Calculations in CP2K with PBE give the minimum direct gap of one candidate at a time. The search covers 8 crystals of space group I-42d that contain sulfur. The target is 2.668 eV, within 0.080 eV.

We already have the mean atomic mass for all candidates:

```
candidate  mean atomic mass (u)
SnS2                       60.9
CuBS2                      34.6
AlCuS2                     38.7
InAgS2                     71.7
LiBS2                      20.5
MnCdS2                     57.9
AgBS2                      45.7
GaCuS2                     49.3
```

Among crystals of space group I-42d that contain sulfur, a higher mean atomic mass mostly goes with a smaller minimum direct gap. Earlier results show this. We use it to pick the next candidate.

1. Candidate one is InAgS2. Its calculated minimum direct gap is 0.291 eV.
2. The value is below the target. Next is LiBS2, with a lower mean atomic mass of 20.5 u. It gives 2.698 eV.

It meets the tolerance. This crystal is the answer, found after two runs.